# Shear modulus across a set of crystals of space group Amm2

Using PBE in VASP 6.6.1, the shear modulus of 10 crystals of space group Amm2 is calculated one candidate at a time until one lies within 4 GPa of 43 GPa. The volume per atom of each candidate, known from earlier calculations, is listed below.

```
candidate	volume per atom (Å³)
K5PS4Cl2	32.1
Ta2NbCN2	11.8
Ba2TiPbO6	15.1
ScNbGe2O6	14.0
Ba2InBi	42.2
Zr3Ru2WSi3	16.3
NiPdGe	13.9
Al3GaSb3P	27.6
MgZn3TeS3	23.1
AlGa3SbP3	23.1
```

Since earlier results for crystals of space group Amm2 mostly pair a larger volume per atom with a lower shear modulus, the candidates are chosen accordingly. A first calculation for ScNbGe2O6 gives 26 GPa. The result falls short of the target. The next candidate therefore has a smaller volume per atom: Ta2NbCN2 (11.8 Å³), which gives 167 GPa. A straight line through the last two results puts the target at a volume per atom of about 13.7 Å³. Of the remaining candidates, NiPdGe comes nearest (13.9 Å³) and gives 42 GPa. NiPdGe meets the target with 42 GPa, after three runs.